Among 16 crystals of space group Pm that contain sulfur, a crystal with a minimum direct gap of 0.38 eV is sought, with a tolerance of 0.03 eV. Each candidate is calculated in turn, using PBE+D3(BJ) in VASP.

For each candidate, the mean nearest-neighbour distance is available from earlier calculations. The table that follows gives these values.

```
candidate      mean nearest-neighbour distance (Å)
Bi2Sb2Te5S                                    2.95
Bi2SeS2                                       2.80
Ga3In5Se5S3                                   2.51
Al4Se3S                                       2.40
ZrHfSe2S2                                     2.58
Bi2Sb2TeSe3S2                                 2.82
Ga4In4Se7S                                    2.55
ZrTiSeS5                                      2.34
GeSn3Se3S5                                    2.56
W3MoSe4S4                                     2.45
Zr4SeS7                                       2.56
Ta2Re2Se3S5                                   2.44
W4Se7S                                        2.50
WMo3Se2S6                                     2.42
HfPtSe2S2                                     2.48
W2Mo2Te5S3                                    2.53
```

Earlier results for crystals of space group Pm that contain sulfur point to a relation between mean nearest-neighbour distance and minimum direct gap. A larger mean nearest-neighbour distance mostly comes with a smaller minimum direct gap. The search is guided by this relation.

The first candidate, Zr4SeS7, gives 0.69 eV. Since the result is too high, Bi2SeS2 is chosen next for its larger mean nearest-neighbour distance of 2.80 Å. It yields 0.49 eV. A straight line through the last two results puts the target at a mean nearest-neighbour distance of about 2.93 Å. Of the crystals left, Bi2Sb2Te5S comes nearest (2.95 Å) and gives 0.37 eV. This crystal is therefore the one that was sought.